The task is to pick, from 14 crystals of space group C2/m, a crystal whose effective electron mass is 0.234 mₑ, give or take 0.050 mₑ. Each candidate is calculated in turn with PBEsol, using VASP.

For each candidate, the band gap is already known from earlier calculations. The table that follows lists them.

```json
[
  {"candidate": "Li2LaBiS4", "band gap (eV)": 1.798},
  {"candidate": "Sc4GaInN6", "band gap (eV)": 0.952},
  {"candidate": "Ta8Ag2O21", "band gap (eV)": 2.230},
  {"candidate": "Zn2GeSnO6", "band gap (eV)": 1.498},
  {"candidate": "Bi4NClO4", "band gap (eV)": 0.588},
  {"candidate": "La2Sc8AlInN12", "band gap (eV)": 0.542},
  {"candidate": "Nb8Ag2O21", "band gap (eV)": 1.704},
  {"candidate": "Sc4AlGaN6", "band gap (eV)": 0.602},
  {"candidate": "KNa2N9", "band gap (eV)": 4.096},
  {"candidate": "Hf2In2O7", "band gap (eV)": 2.615},
  {"candidate": "YIn3N4", "band gap (eV)": 0.592},
  {"candidate": "Y6Sc4GaInN12", "band gap (eV)": 0.368},
  {"candidate": "ZnSn2O3", "band gap (eV)": 1.305},
  {"candidate": "Hf2Ti3O10", "band gap (eV)": 1.437}
]
```

Earlier calculations on crystals of space group C2/m show a trend that guides our choice: crystals of this kind with a larger band gap mostly have a larger effective electron mass.

We start with Nb8Ag2O21, whose effective electron mass comes out as 1.473 mₑ.

Since the value exceeds the target, the next candidate should have a smaller band gap. The calculation for La2Sc8AlInN12, whose band gap is 0.542 eV, gives 0.362 mₑ.

The last two results define a straight line, and that line meets the target at a band gap of about 0.408 eV. Of the remaining candidates, Y6Sc4GaInN12, with 0.368 eV, is the best match. It gives 0.223 mₑ.

This falls within the tolerance, so the search is complete after three runs, and this crystal is our answer.